For BaSe (rock salt), which pressure gives a density of 5.077 g/cm³ within 0.009 g/cm³? Calculations with PBE+D3(BJ) in Quantum ESPRESSO decide. Given: calculations can be carried out at 0, 0.5, 1 and 1.5 GPa and at no intermediate or further setting.

First run, at 0 GPa: 5.016 g/cm³. The value is too low. Given that pressure raises the density, the appropriate next setting is 1 GPa. The run with 1 GPa gives 5.141 g/cm³. Estimate (straight line, last two runs): 0.49 GPa. Available setting closest to it: 0.5 GPa, with 5.080 g/cm³. That meets the target: 0.5 GPa, with 5.080 g/cm³, after three runs.